At which share of Pd replaced by Au does Pd (fcc) have a density of 18.2 g/cm³, to within 0.3 g/cm³? We address this with PBE calculations in Quantum ESPRESSO 7.5. Calculations could be carried out at 0, 25, 50, 75 and 100 % and at no other settings.

A first calculation at 75 % returns 16.8 g/cm³.

This is too low. One run does not show which direction to go, so a second run is made at 50 %. It gives 15.2 g/cm³.

The last two runs suggest, on a straight line, a setting of about 97 %. The closest available choice is 100 %, which gives 18.2 g/cm³.

This is close enough to the target value of 18.2 g/cm³. The search therefore ends.

All runs are collected in the following table. They appear in the order in which they were carried out.

| share replaced (%) | density (g/cm³) |
|---|---|
| 75 | 16.8 |
| 50 | 15.2 |
| 100 | 18.2 |